Here the task is to pick, out of 11 crystals that contain cadmium, one whose band gap is 2.26 eV, within 0.09 eV. Each candidate is run separately with HSE06@PBE in GPAW. Structures came from an earlier relaxation with PBEsol.

Already known for every crystal is the mean atomic mass, given in the table below.

```
candidate    structure  mean atomic mass (u)
Cd4HgTe5          P3m1                 128.8
In2CdS4         spinel                  67.2
CaCd2Sb2         P-3m1                 101.7
MgCdGeSnO6          R3                  42.4
HfCdB2O6           R-3                  40.9
Zn2CdSe2S         P3m1                  72.2
Mg3ZnCd2Se6         P1                  69.7
Cd3SeS2           P31m                  80.1
Cd3HgSe4            Pm                 106.7
MgCd2Se3          P3m1                  81.0
Cd2SiGeAs4         I-4                  78.2
```

For crystals that contain cadmium, earlier results suggest that a higher mean atomic mass usually comes with a smaller band gap, so the choice follows that trend.

Starting with Cd4HgTe5, the result is 0.89 eV. To bring the value up, CaCd2Sb2 is next, as its mean atomic mass is lower (101.7 u). The result is 0.71 eV. That moved away from the target for CaCd2Sb2, so the rule based on mean atomic mass clearly has limits. To bring the value up, Zn2CdSe2S is next, as its mean atomic mass is lower (72.2 u). The result is 2.22 eV. With that, the search is over, since this crystal meets the target within tolerance.